## Search for the shear strain between [100] and [010] that gives ZnSiN2 (Pna2_1) a target minimum direct gap

The search concerns ZnSiN2 (Pna2_1): which shear strain between [100] and [010] gives a minimum direct gap of 3.62 eV, within 0.01 eV? It is carried out with LDA in Quantum ESPRESSO 7.5. The crystal structures had been relaxed with a different method, HSE06, before these calculations. Calculations are possible at 0, +1.8, +3.6 and +5.4 % and at no other setting.

The search begins at 0 %, which gives 3.69 eV.

An extreme setting was used first and produced a result above the target. Only one side of the range is left to search. +1.8 % gave 3.67 eV.

A linear estimate from the last two runs puts the target near +6.3 %. The closest setting available is +5.4 %, which gives 3.56 eV.

A straight line through the last two runs reaches the target at about +3.4 %. The nearest available setting, +3.6 %, gives 3.63 eV.

This is within the tolerance of the target, and the search ends.